A set formation energy sought among crystals that contain tantalum

Aim of this series: pick out, from 14 crystals that contain tantalum, a crystal with a formation energy of −0.177 eV/atom within 0.030 eV/atom, calculating one candidate at a time with PET-OMAD-S in UPET. Known from previous calculations, the volume per atom of the candidates was as follows.

| candidate | volume per atom (Å³) |
|---|---|
| TaMo3 (R-3m) | 15.8 |
| TaSb2 (C2/m) | 22.1 |
| YTaC2 (R-3m) | 12.8 |
| HfTaC2 (R3m) | 14.7 |
| TaAgW3 (Cm) | 16.2 |
| HfTaC2 (Cm) | 11.5 |
| Sc2Ta2AlGa3Si4 (C2) | 15.9 |
| TiTaSiGe (Pmm2) | 15.6 |
| TaNb3N4 (P-6m2) | 10.7 |
| TaMoCN (R3m) | 10.5 |
| ZrTi2Ta2Si5 (R3m) | 16.7 |
| Ta3Pt (Pm-3n) | 16.9 |
| Ta2WMo2 (C2/m) | 16.2 |
| TiTa2NbRu4 (Cmmm) | 15.1 |

Among crystals that contain tantalum, a larger volume per atom had mostly gone with a higher formation energy in earlier results. The search was steered by this. First candidate: Sc2Ta2AlGa3Si4. Its formation energy came out as −0.361 eV/atom. Too low, so a crystal with a larger volume per atom was taken next: Ta3Pt (volume per atom 16.9 Å³). It gave −0.435 eV/atom. Ta3Pt went the wrong way, against the rule of thumb. The volume per atom evidently did not decide the result alone. Continued. Since the value was too low, the next candidate needed a larger volume per atom. TaSb2, at 22.1 Å³, was run and gave −0.193 eV/atom. Its result lay within the tolerance, so this was the crystal looked for. The search ended after three runs.